## Determination of the biaxial strain in the (001) plane at which GaIn3TeSe3 (Pm) attains a specified mean nearest-neighbour distance

For GaIn3TeSe3 (Pm), the biaxial strain in the (001) plane is to be found at which the mean nearest-neighbour distance equals 2.611 Å within 0.001 Å. Runs are made with PBE+D3(BJ) in VASP 6.6.1. Only the settings -2.25, -1.5, -0.75 and 0 % can be used for runs.

The search is begun at 0 %, where 2.617 Å is found.

Because stretching a crystal usually moves its atoms apart, a value that is too high indicates on which side the search should continue. Accordingly, −0.75 % is tried next, and 2.611 Å is obtained.

The target of 2.611 Å is thus reached within the tolerance, and the search ends here.